**Finding the biaxial strain in the (001) plane that gives MgSn5O6 (P4mm) the wanted band gap**

At which biaxial strain in the (001) plane does the band gap of MgSn5O6 (P4mm) reach 0.683 eV, within 0.020 eV? I answer this question with r2SCAN+D3(BJ) calculations in VASP 6.6.1. The settings at which I am able to carry out runs are -1.5, -0.75, 0, +0.75 and +1.5 %.

I start with a run at 0 % and obtain 0.564 eV. The value so far is too low, but I do not yet know which way to go. A second run at +0.75 % gives 0.684 eV. This result lies within the tolerance of the target value, so no further run is needed. If I interpolate between the runs, the value of exactly 0.683 eV lies at about +0.744 %.